### The transverse strain of TiPt3Si3Ge (Pm) as a function of strain along [010] under uniaxial stress

The task is to find the strain along [010] under uniaxial stress at which TiPt3Si3Ge (Pm) has a transverse strain of −0.501 %, to within 0.070 %. The calculations use PBE in CP2K. The choice of settings is limited to -2, -1, +1 and +2 %.

The search begins at −2 %, with a result of 0.706 %. It is known that a crystal that is stretched in one direction usually shrinks across it. The value so far is too high, so the next run uses −1 %, with a result of 0.356 %. A straight line through the last two runs reaches the target at about +1.4 %. The nearest available setting is +1 %, which gives −0.315 %. The last two runs define a line that meets the target near +1.6 %. Running at +2 %, the nearest setting, gives −0.641 %. The target of −0.501 % falls between the results for +1 % and +2 %. These are neighbouring settings, and no setting between them is available. Neither result is close enough. The nearest is +2 %, with −0.641 %, and a straight line between the two results reaches the target at roughly +1.6 %.